At what thickness of a film with (111) faces does the ionisation energy of Cu2O (Pn-3m) come to 4.895 eV, within a tolerance of 0.007 eV? This is settled by calculations at the PBEsol level in GPAW 26.7.0. Calculations are, however, available only at 4.9, 7.3, 9.8 and 12.2 Å, so the answer must be drawn from these settings alone.

Starting at 7.3 Å, one obtains 4.910 eV.

To learn how the value responds, a second calculation is carried out at 4.9 Å, the first having come out too high. It yields 5.253 eV.

The last step went the wrong way, so the next run is at 9.8 Å, on the other side. It gives 4.892 eV.

As this is within the tolerance of the target, the search is complete, having required three runs in all.